### Searching crystals of space group P6/mmm for a target formation energy

Which of 9 crystals of space group P6/mmm has a formation energy of −0.23 eV/atom, within 0.03 eV/atom? The formation energy is calculated with PW91 in Quantum ESPRESSO for one candidate at a time.

Earlier calculations provide the volume per atom for every candidate, as collected in the following table.

| candidate | volume per atom (Å³) |
|---|---|
| LaPd2 | 22.906 |
| LaGa2 | 24.066 |
| LaRu2 | 22.859 |
| BaSb2 | 36.775 |
| BaAu2 | 28.963 |
| BaAs2 | 29.044 |
| LaCu2 | 20.820 |
| BaSi2 | 25.504 |
| BaC2 | 12.659 |

For crystals of space group P6/mmm, earlier results indicate that the formation energy is mostly lower where the volume per atom is larger. The search uses this as a guide. The first candidate is BaC2, and its formation energy comes out as 1.28 eV/atom. With the result above the target, BaAu2 is chosen for its larger volume per atom of 28.963 Å³. It gives −0.77 eV/atom. Linear estimation from the last two results suggests a volume per atom of about 24.668 Å³. Nearest among those left is LaGa2, with 24.066 Å³, which gives −0.70 eV/atom. That is too low, so a crystal with a smaller volume per atom comes next: LaCu2, whose volume per atom is 20.820 Å³. It gives −0.24 eV/atom. Since this is within the tolerance of the target value, this crystal is the one that was looked for, found after four runs.